**Strain along [001] under uniaxial stress as a control on the volume per atom of BeGeP2 (I-42d)**

Our target is a volume per atom of 17.50 Å³ for BeGeP2 (I-42d), within 0.02 Å³. We vary the strain along [001] under uniaxial stress and calculate each setting with PBEsol in GPAW. We restrict the search to -3, -1.5, 0, +1.5 and +3 %, since these are the only settings at which a run is possible.

We begin at 0 %, which gives 17.39 Å³. The last value is too low, and stretching a crystal usually gives it more volume. So we step to +1.5 %, where the calculation returns 17.51 Å³. We are now within the tolerance, so no further run is needed. The search takes two runs in total. Between the runs, an interpolation places exactly 17.50 Å³ at about +1.37 %.